## Screening crystals of space group P1 for a target density

The question was which of 12 crystals of space group P1 had a density of 5.0 g/cm³, within 0.3 g/cm³. The density was calculated with PBE in VASP, one candidate at a time. The values of the mean atomic mass, known in advance for each candidate, are collected below.

```
candidate   mean atomic mass (u)
SnH2                       40.24
LiBe                        7.98
Nb2SnSe                    95.87
CdF2                       50.14
NaH6                        4.15
CaZnAl5Si9                 30.82
NbTe                      110.25
Si3S2                      29.68
MgSi6C6                    20.38
Be7S                       11.89
HgPtSeF3                   88.61
TaAs                      127.94
```

For crystals of space group P1, earlier work had found that the density tended to be higher when the mean atomic mass was higher. This served as a guide in choosing candidates.

A first calculation, for NbTe, gave a density of 8.3 g/cm³. This was too high, so a crystal with a lower mean atomic mass was taken next: CdF2, whose mean atomic mass was 50.14 u. It gave 5.2 g/cm³. The crystal examined last was accordingly the one being looked for.